This part asks at which biaxial strain in the (010) plane the mean nearest-neighbour distance of InNi2Bi (Pmn2_1) comes to 2.636 Å, with a tolerance of 0.002 Å. To answer this, calculations were run with PET-OMAD-S in UPET 0.3.1. Calculations can only be carried out at the following settings: 0, +1.5, +3 and +4.5 %.

The value at 0 %, the first setting tried, is 2.597 Å. At this stage the value is too low. Since stretching a crystal usually moves its atoms apart, the search moved to +1.5 %, and the calculation there gave 2.619 Å. Following a straight line through the last two points, the target should be reached at about +2.7 %. At +3 %, the closest setting available, the result is 2.631 Å. The direction was right, but the step was not large enough, so +4.5 % is tried next and gives 2.636 Å. This is within the tolerance of the target, so the search ends here.